The question here is at which pressure the density of W2Te2SeS (P3m1) reaches 9.477 g/cm³, within 0.030 g/cm³. We answer it with calculations using rev-vdW-DF2 in VASP 6.6.1. Results can be looked up for the settings 0, 0.5, 1 and 2 GPa, but not for any intermediate setting.

At 0 GPa, the first run gives 9.210 g/cm³.

We know that pressure raises the density. With the value too low, the next run uses 0.5 GPa and gives 9.316 g/cm³.

Drawing a straight line through the last two results, we expect the target at about 1.26 GPa. The run at 1 GPa, the nearest setting we can use, gives 9.406 g/cm³.

The last step went the right way but not far enough, so the next run is at 2 GPa, further on. It gives 9.580 g/cm³.

The closest result is 9.406 g/cm³, obtained with 1 GPa. That setting and its neighbour form the pair 1 GPa and 2 GPa, whose results bracket 9.477 g/cm³ without either falling within the tolerance. A straight line between them meets the target at approximately 1.41 GPa.